Adjusting the strain along [100] under uniaxial stress to set the minimum direct gap of Sc5In2N7 (Immm)

Let us ask at what strain along [100] under uniaxial stress the minimum direct gap of Sc5In2N7 (Immm) equals 0.80 eV, allowing a tolerance of 0.01 eV. The answer comes from calculations with PBEsol, made in Quantum ESPRESSO 7.5. Calculations are available only at the following settings: -2.4, -1.6, -0.8 and 0 %.

At 0 %, the starting point, the result is 0.87 eV.

The first run used a setting at one end of the available range, and its value came out too high. Only the settings on one side of it therefore remain, and the next is -1.6 %, which gives 0.76 eV.

A linear estimate from the last two runs places the target near -1.02 %. We take the nearest available setting, -0.8 %, and obtain 0.82 eV.

The available settings do not allow the target of 0.80 eV to be met within the tolerance. The two neighbouring settings -1.6 % and -0.8 % bracket it, and -0.8 % comes nearer, with 0.82 eV. A straight line between their results meets the target at about -1.07 %.